In this exercise, the strain along [0001] under uniaxial stress is varied until the volume per atom of TiMoC2 (R-3m) equals 10.30 Å³ within 0.01 Å³. The values are calculated with PET-MAD-S 1.6 using UPET. The search is restricted to the settings at which runs can be performed, namely -1.2, 0, +1.2 and +2.4 %.

The calculation at 0 %, our starting point, gives 10.20 Å³.

As the value found so far is too low and stretching a crystal usually gives it more volume, the search continues with +2.4 %. The result at this setting is 10.30 Å³.

The result is within the tolerance, so the target of 10.30 Å³ is met and no further runs are needed.